At which pressure does the minimum direct gap of SnO2 (rutile) come to 3.039 eV, within 0.050 eV? Calculations with GLLB-SC in GPAW answer this. The geometries come from an earlier relaxation with PBEsol. Results are available for 0, 5, 10 and 15 GPa, and nowhere in between.

At 15 GPa, the starting run gives 3.933 eV. With the first run at an extreme setting and a result above the target, there is no room to go further out. The search continues with 10 GPa and obtains 3.656 eV. Following a straight line through the last two points, the target should be reached near −1.1 GPa. At 0 GPa, the closest available setting, the result is 3.023 eV. This is within the tolerance, so the search ends here.